### Finding the biaxial strain in the (001) plane that gives CdHg4Te5 (I-4m2) a chosen density

At which biaxial strain in the (001) plane does the density of CdHg4Te5 (I-4m2) come to 7.488 g/cm³, within 0.010 g/cm³? The following runs with PBEsol in VASP settle this. The available settings are -3.6, -2.4, -1.2 and 0 %. Calculations at any other setting cannot be requested.

A first run at 0 % yields 7.462 g/cm³. The current value is too low. Since stretching a crystal usually lowers its density, the next setting has to lie on the side that corrects this, which is -2.4 %. It gives 7.580 g/cm³. Since the results at -2.4 % and 0 % bracket the target, we try -1.2 %, which lies between them, and get 7.516 g/cm³. The workflow stops here and reports that no setting reaches the target. The target of 7.488 g/cm³ lies between the results of the adjacent settings -1.2 % and 0 %, and neither is within the tolerance. Of the two, 0 % is closer, giving 7.462 g/cm³. A linear estimate between them suggests about -0.6 %.